We seek the biaxial strain in the (010) plane that brings the volume per atom of ZrHfN2O (Cm) to 12.750 Å³. The tolerance is 0.040 Å³. Calculations use r2SCAN in VASP. Calculations are available only at 0, +1.5, +3 and +4.5 %.

Run one uses +1.5 % and gives 12.218 Å³. The current result is too low. It is known that stretching a crystal usually gives it more volume. The search therefore moves to +3 %, which gives 12.480 Å³.

Drawing a straight line through the last two results points to about +4.5 %. At the nearest setting, +4.5 %, the result is 12.758 Å³. This is within the tolerance of the target, so the search stops.